### Tuning the minimum direct gap of BaSe (rock salt) through the pressure

At which pressure does the minimum direct gap of BaSe (rock salt) reach 3.196 eV, to within 0.020 eV? Calculations with G0W0@PBE in VASP 6.6.1 answer the question. These calculations start from structures that had already been relaxed with PBEsol. The available runs cover 0, 1.5, 3 and 6 GPa and nothing in between.

We start at 0 GPa and obtain 3.313 eV.

An extreme setting was tried first, and the result was too high. The settings on the far side of it do not exist, so the search turns to 3 GPa. This run gives 3.096 eV.

Drawing a straight line through the last two points puts the target near 1.6 GPa. The closest setting we can use is 1.5 GPa, and it yields 3.203 eV.

This lies close enough to the target to end the search.